This search looks for the pressure that gives BaSrTi2O6 (P4/mmm) a lattice parameter c of 7.816 Å, with a tolerance of 0.008 Å. All runs use PET-MAD-S 1.6 in UPET 0.3.1. The available settings are limited to 0, 3, 6 and 12 GPa.

Starting at 0 GPa gives a value of 7.901 Å. It is known that pressure usually shortens the lattice parameters. The value so far being too high, 6 GPa was chosen next and gave 7.814 Å. This lies within the tolerance of the target, so the search ends. Exactly 7.816 Å would follow at about 5.86 GPa, by interpolation between the runs.